Search of crystals that contain aluminium for a set value of effective electron mass

Which of 16 crystals that contain aluminium has an effective electron mass of 0.117 mₑ, within 0.020 mₑ? To answer this, the effective electron mass is calculated for one candidate at a time with PBE in VASP 6.6.1.

Values of the band gap for all candidates, obtained in earlier calculations, are collected in the table below.

```
candidate       structure  band gap (eV)
Al2Ga4As3P2N           C2            0.5
ZnAlGaO4              R3m            1.8
BaAl2B2O7             R32            4.7
Al5GaSb4As2            Pm            0.8
YAl2InO6             Imm2            2.3
Al4SbAs3               Cm            1.0
AlGa4In3P8             Pm            1.0
Sc3AlN4                Pm            1.0
Li2Al2Si3GeO12         P1            4.5
YAl3N4                 Pm            2.2
AlGaCu2S4             I-4            1.1
ScAlGa2N4            P3m1            2.4
LuScAl2O6          P2_1/c            3.1
GaAlN2                R3m            2.5
InAlN2             Pmn2_1            1.0
ZrAl2PbO6           I-42m            2.1
```

In earlier results for crystals that contain aluminium, a larger effective electron mass was mostly found where the band gap was larger. This relation, limited to crystals that contain aluminium, is used to select candidates.

The first calculation, for Al2Ga4As3P2N, yields 0.072 mₑ.

Since the result falls short of the target, Al5GaSb4As2 is chosen next for its larger band gap of 0.8 eV. Its value is 0.075 mₑ.

The value is too low. A crystal with a larger band gap is taken next, Al4SbAs3 (1.0 eV), and gives 0.107 mₑ.

This is the crystal sought, as its value is close enough to 0.117 mₑ.